Among 13 crystals of two elements, the aim was to find one whose elastic constant C11 is 208.76 GPa, give or take 10.00 GPa. Each candidate was calculated in turn with WC, using SIESTA 5.4.2.

From earlier calculations, the volume per atom of each candidate is as follows:

\begin{tabular}{lrr}
\hline
candidate & structure & volume per atom (Å³) \\
\hline
NiO & R-3m & 8.8 \\
Mg2Ge & antifluorite & 21.8 \\
SnO2 & rutile & 12.6 \\
TaFe3 & Fm-3m & 12.5 \\
TiGa & P4/mmm & 15.3 \\
LuMg2 & P6\_3/mmc & 24.5 \\
ZnAg3 & Cu3Au type & 16.1 \\
AlSb & wurtzite & 29.6 \\
InSb & wurtzite & 35.2 \\
BaO & NiAs type & 20.0 \\
Cu2Ru & antifluorite & 15.1 \\
In2O & Pn-3m & 22.0 \\
MnZn3 & Cu3Au type & 13.1 \\
\hline
\end{tabular}

I chose candidates with one trend in mind: in earlier results for crystals of two elements, those with a larger volume per atom tend to have a lower elastic constant C11. For MnZn3, the first candidate, the elastic constant C11 came out as 179.67 GPa. Too low, so I moved to a crystal with a smaller volume per atom, namely TaFe3 (12.5 Å³), which gave 311.81 GPa. With the result too high, I turned to SnO2, which has a larger volume per atom (12.6 Å³), and obtained 203.76 GPa. So this is the crystal in question, and the search ended after three runs.